Films that contain titanium: screening by density of states near the Fermi level

15 films that contain titanium. Looking for a density of states near the Fermi level of 0.273 states/eV per atom (within 0.030 states/eV per atom). One calculation per candidate, PBEsol in the unnamed plane-wave code.

The table lists the mean nearest-neighbour distance for each candidate. These values come from earlier calculations.

| candidate | crystal structure | film | mean nearest-neighbour distance (Å) |
|---|---|---|---|
| Ti2CuAg(110) | P4mm | 8.9 Å | 2.59 |
| ZrTiN(100) | Cmmm | 13.9 Å | 2.12 |
| TiIrO4(100) | Cmmm | 9.6 Å | 1.92 |
| Ti2VCN2(11-20) | P3m1 | 8.9 Å | 1.99 |
| Ti3MoSi2C6(100) | C2 | 9.7 Å | 1.90 |
| TiMoN2(10-10) | P-3m1 | 12.3 Å | 2.04 |
| TiNi4Mo(110) | C2/m | 10.1 Å | 2.45 |
| HfTiSi2Ge2(110) | F222 | 10.7 Å | 2.56 |
| TiW7(010) | Cmmm | 6.7 Å | 2.68 |
| Ti2Nb2SeO7(100) | – | 13 Å, Se at the surface | 1.99 |
| TiVC2(110) | P4/mmm | 8.4 Å | 2.04 |
| Ti2Pd(101) | I4/mmm | 11.8 Å | 2.66 |
| Ti2Mo5(001) | C2/m | 13.9 Å | 2.61 |
| TiTaSi2Ge2(100) | C2 | 10.6 Å | 2.56 |
| Ti3In3Ir2(10-10) | P-62m | 6.3 Å | 2.59 |

For films that contain titanium, a larger mean nearest-neighbour distance mostly goes with a higher density of states near the Fermi level. That is from earlier results. We use it to pick the next candidate.

1. Began with TiW7(010), which gives 1.004 states/eV per atom.
2. The value is too high. With a smaller mean nearest-neighbour distance of 1.92 Å, TiIrO4(100) is next and gives 0.619 states/eV per atom.
3. Too high. Next comes Ti3MoSi2C6(100), whose mean nearest-neighbour distance is smaller at 1.90 Å. Its result is 0.278 states/eV per atom.

This is the one. We stop here.